Our question: at what share of Se replaced by S does the band gap of VCu3Se4 (P-43m) reach 0.787 eV, within 0.002 eV? We answer it with PBEsol calculations in GPAW 26.7.0. The crystal structures were relaxed beforehand, with r2SCAN. Runs are possible at 0, 25, 50, 75 and 100 %, and at no other setting.

First try: 75 %. This gives 0.910 eV. The value is above the target. With a single point we cannot yet see the direction. We try 50 %. The result is 0.829 eV.

Right direction, too small a step. We continue to 25 %. There the value is 0.786 eV. That is within the tolerance, so the search ends.

Below, each run appears once, in the order in which it was made.

| share replaced (%) | band gap (eV) |
|---|---|
| 75 | 0.910 |
| 50 | 0.829 |
| 25 | 0.786 |